### A target band gap among crystals that contain cadmium

The aim is to find, among 14 crystals that contain cadmium, one with a band gap of 2.122 eV to within 0.060 eV. Each candidate was calculated in turn with mBJ in VASP 6.6.1. All structures were relaxed with PBEsol before these calculations.

Known values of the mean atomic mass for the candidates are as follows.

```
candidate   structure  mean atomic mass (u)
In2Cd3SnO8         Cm                 58.11
CdO         rock salt                 64.20
MgCdSeS           R3m                 61.94
CdTiO3            R-3                 41.65
Cd6Te5Se         P3m1                115.95
Cd5Se2S3          R3m                 81.62
MnCdTe2            Cm                105.64
Cd4Te2SeS        P3m1                101.98
ZnCdO2         Pmc2_1                 52.45
ZnCd3Se2S2         Pm                 78.08
CdZnS2             Cm                 60.48
CdHgS2          F-43m                 94.28
Zn3CdSe8          R-3                 78.36
Cd2GeSnO6          R3                 51.22
```

Going by earlier results for crystals that contain cadmium, candidates with a higher mean atomic mass should mostly have a smaller band gap, so the choice is made on that basis.

The search starts with CdTiO3, giving 4.261 eV. Above the target, hence a higher mean atomic mass: Cd4Te2SeS, with 101.98 u, gives 1.391 eV. A straight line through the last two results puts the target at a mean atomic mass of about 86.61 u. Of those left, Cd5Se2S3 comes nearest (81.62 u), and it gives 2.121 eV. This crystal matches the target of 2.122 eV, and the search stops.